The task is to find the biaxial strain in the (001) plane at which Pt (fcc) has a volume per atom of 15.86 Å³, within 0.02 Å³. The calculations use PBE in CP2K 2026.2. Results can be obtained at -1.2, 0, +1.2 and +2.4 % only.

The search begins at 0 %, which gives 15.64 Å³.

So far the value is too low. It is known that stretching a crystal usually gives it more volume. This points to +1.2 % as the next setting. The result is 15.76 Å³.

A linear estimate from the last two runs puts the target at about +2.2 %. The closest setting on offer is +2.4 %. It gives 15.86 Å³.

This is within the tolerance of the target. The search ends with three runs in total.